**Biaxial strain in the (001) plane required for a given mean nearest-neighbour distance of Mg3Cd2O5 (Immm)**

This section determines the biaxial strain in the (001) plane for which the mean nearest-neighbour distance of Mg3Cd2O5 (Immm) is 2.160 Å within 0.002 Å. All runs use PBEsol in the unnamed plane-wave code. Runs are available at 0, +1, +2 and +3 % and at no intermediate or further settings.

The first calculation is done at 0 % and gives 2.139 Å.

Because stretching a crystal usually moves its atoms apart, a value that is too low indicates which side to search. The next setting was +1 %, and the result was 2.150 Å.

The straight line through the two most recent results crosses the target at about +1.9 %. At +2 %, the nearest setting available, the result is 2.160 Å.

This meets the target within the tolerance. The search stops here, with three runs made in total.

The following table gives every run described above, in the order performed.

```
strain (%)  mean nearest-neighbour distance (Å)
0                                         2.139
1                                         2.150
2                                         2.160
```